Finding a crystal with a wanted formation energy among crystals that contain hafnium

Using r2SCAN in VASP, we calculate the formation energy of 13 crystals that contain hafnium one at a time until we find one at -0.45 eV/atom, within 0.10 eV/atom.

For each candidate, the mean nearest-neighbour distance is known from previous calculations, as listed below.

| candidate | structure | mean nearest-neighbour distance (Å) |
|---|---|---|
| Zr3HfO8 | Pmm2 | 2.068 |
| Hf2N2O | P2/c | 2.078 |
| HfNi2Si2 | I4/mmm | 2.370 |
| ZrHfTi2Nb2N6 | C2 | 2.165 |
| ZrHfAl4C5 | R3m | 2.082 |
| HfTaN2 | P-6m2 | 2.220 |
| Hf2SN2 | P-3m1 | 2.246 |
| Zr2HfCN2 | P3m1 | 2.286 |
| ZrHf2TiN4 | I-4m2 | 2.224 |
| HfSn3Se8 | I-42m | 2.624 |
| HfV4Si3 | I4/mcm | 2.464 |
| Zr3Hf3Si2O16 | F222 | 1.893 |
| BaHf2PbO6 | I4mm | 2.185 |

We let earlier results guide the search. For crystals that contain hafnium, those with a larger mean nearest-neighbour distance have mostly shown a higher formation energy.

1. A first run for HfTaN2 yields -1.59 eV/atom.
2. This falls short of the target. A candidate with a larger mean nearest-neighbour distance is needed, and HfNi2Si2, with a mean nearest-neighbour distance of 2.370 Å, gives -0.78 eV/atom.
3. A linear estimate from the two most recent results gives a mean nearest-neighbour distance of about 2.431 Å. The nearest remaining crystal is HfV4Si3, with 2.464 Å, and it gives -0.45 eV/atom.

The result lies close enough to -0.45 eV/atom, which makes this crystal the one we wanted. The search ended after three runs.